Suppose we need an ionisation energy of 8.04 eV, within 0.20 eV, and have 12 films that contain germanium to choose from. Using PBE+D3(BJ) in VASP, we calculate the ionisation energy of one candidate after another. Before these calculations, the structures had been relaxed with a different method, PBE.

We start from the band gap values of the candidates, which come from earlier calculations:

| candidate | crystal structure | film | band gap (eV) |
|---|---|---|---|
| Si2GeSn3(010) | Imm2 | 8.6 Å, H-capped | 0.2 |
| Ge5Sn5H4(110) | – | 11 Å, H-capped, H at the surface | 0.3 |
| Ge2SnPb(11-20) | P3m1 | 8.9 Å | 0.2 |
| Al8SiGeC4(11-20) | – | 7 Å, Ge at the surface | 0.3 |
| Si2Ge2SnC(010) | Cm | 7.4 Å | 0.3 |
| ZnGeP2(110) | I-42d | 5.8 Å | 0.3 |
| Ge2N2O(010) | Cmc2_1 | 5.8 Å | 1.4 |
| Ge3N4(0001) | P6_3/m | 4.7 Å | 0.4 |
| GeSnO4(100) | P-42_1m | 9.3 Å | 1.5 |
| GeO2(0001) | P3_121 | 13.4 Å | 3.2 |
| SiGeO4(001) | P2_1 | 21.4 Å | 2.5 |
| SiGe2C(11-20) | P3m1 | 7.2 Å | 0.2 |

We can use a trend from earlier results: in films that contain germanium, a larger band gap usually comes with a higher ionisation energy.

Starting with Ge2N2O(010), we get an ionisation energy of 6.40 eV. The result is below the target, so we move to a larger band gap. The crystal SiGeO4(001), at 2.5 eV, gives 8.06 eV. That matches 8.04 eV closely enough, and we have found our crystal.